# Which of the crystals that contain aluminium has the desired band gap?

We search among 12 crystals that contain aluminium for one whose band gap equals 2.141 eV to within 0.100 eV. Each candidate is calculated in turn, using HSEsol in the unnamed code. The structures used here were not relaxed with the same method but had been relaxed beforehand with PBEsol.

We already have the mean atomic mass for all candidates, and it is listed below.

| candidate | mean atomic mass (u) |
|---|---|
| AlFe3 (Fm-3m) | 49 |
| Al3In2As5 (Imm2) | 69 |
| Ga3AlAs4 (R3m) | 67 |
| Al3Sb2As (P3m1) | 67 |
| InAlN2 (P3m1) | 42 |
| LaAlO3 (P3m1) | 43 |
| Al2In3Sb5 (Imm2) | 101 |
| AlInP2 (Pmc2_1) | 51 |
| Ba2AlSbO6 (P4/mmm) | 52 |
| K2AlInTe4 (I-42m) | 91 |
| NbAlO4 (Pnc2) | 31 |
| Al3InSb3As (R3m) | 79 |

In earlier results for crystals that contain aluminium, a higher mean atomic mass has mostly been accompanied by a smaller band gap. We use this trend to decide which of the candidates to examine. The search begins with NbAlO4, which yields 4.628 eV. Because the last value is too high, the next candidate should have a higher mean atomic mass. Al3In2As5, at 69 u, is chosen and yields 1.478 eV. The result falls short of the target. We therefore choose Ba2AlSbO6, with its lower mean atomic mass of 52 u, and the calculation gives 1.819 eV. The linear estimate based on the two most recent results is a mean atomic mass of about 36 u. InAlN2 comes closest among the remaining crystals, at 42 u, and gives 2.047 eV. With that, the search is over, since this crystal matches the target within the tolerance after four runs.